At which biaxial strain in the (010) plane does the density of HfO2 (P2_1/c) reach 10.33 g/cm³, to within 0.01 g/cm³? Calculations with PBEsol in Quantum ESPRESSO can answer that. The calculations can only be run at a fixed set of settings: -1, -0.5, 0, +0.5 and +1 %.

A first calculation is made at +0.5 %. It returns 10.15 g/cm³. It is well established that stretching a crystal usually lowers its density. Given that the current value is too low, -0.5 % is the natural next choice, and it yields 10.27 g/cm³. By a linear estimate from the last two runs, the target lies near -1.00 %. The run at -1 %, the nearest setting available, gives 10.34 g/cm³. This lands close enough to the target of 10.33 g/cm³, and the search stops there.